The task is to find, among 11 sheets that contain antimony, one with an ionisation energy within 0.060 eV of 5.512 eV. Each candidate requires a separate WC calculation in SIESTA 5.4.2. The band gap of each candidate is known from earlier calculations and is listed below.

\begin{tabular}{lr}
\hline
candidate & band gap (eV) \\
\hline
BiSbBr6 & 2.61 \\
BiSb5Se9 & 0.58 \\
GeBiSbTe4 & 0.89 \\
BiSb5Te9 & 0.76 \\
BiSbI6 & 2.34 \\
BSb & 0.42 \\
BiSbTeSe2 & 0.88 \\
Sb2Se3 & 0.60 \\
BiSbCl6 & 2.86 \\
BiSb5S9 & 0.65 \\
GeBiSbS4 & 0.77 \\
\hline
\end{tabular}

In earlier results for sheets that contain antimony, the ionisation energy mostly rises with the band gap: a larger band gap goes with a higher ionisation energy. The candidates are chosen accordingly.

Calculation begins with BiSb5S9, which gives 5.865 eV.

Too high. Next: BSb, with a smaller band gap (0.42 eV). Result: 4.565 eV.

Too low. Next: Sb2Se3, with a larger band gap (0.60 eV). Result: 5.525 eV.

The tolerance is met, and this crystal is the one looked for. The search took three runs.